For Ge (bcc), we are looking for the volume per atom that gives a pressure of -4.5 GPa within 0.4 GPa. Each run is a BLYP calculation in VASP 6.6.1. Only 18.96, 20.684, 23.269 and 24.131 Å³ are open to us as settings for the runs.

We started at 23.269 Å³ and got -3.3 GPa. So far the result is too high. Since a smaller volume means a higher pressure, we moved to 24.131 Å³ next, and that gave -4.3 GPa. That result falls inside the tolerance, which completes the search.